## Which of the crystals of space group P4/nmm has the density I was after

The question is which of 14 crystals of space group P4/nmm has a density of 3.4 g/cm³, within 0.2 g/cm³. I calculated the density one candidate at a time with PBEsol in VASP. I started from the mean atomic mass, which is known for all candidates:

| candidate | mean atomic mass (u) |
|---|---|
| CeAgSb2 | 122.88 |
| CrFe | 53.92 |
| LaPd2Sb2 | 119.05 |
| CaFeSbF | 59.17 |
| LiAgS | 48.96 |
| AlNi | 42.84 |
| GdFePO | 65.02 |
| MnAlPb | 96.37 |
| VPO5 | 23.13 |
| RbCaAs | 66.82 |
| NiCu | 61.12 |
| PtRu | 148.07 |
| LaClO | 63.45 |
| NaPbSb | 117.32 |

I chose the next candidate using a trend from earlier results: for crystals of space group P4/nmm, a higher mean atomic mass mostly means a higher density.

I started with CrFe, which gives 8.2 g/cm³.

This is too high, so a crystal with a lower mean atomic mass is next: VPO5, with 23.13 u. It gives 3.3 g/cm³.

That matches 3.4 g/cm³, so this is the crystal I was after, found in two runs.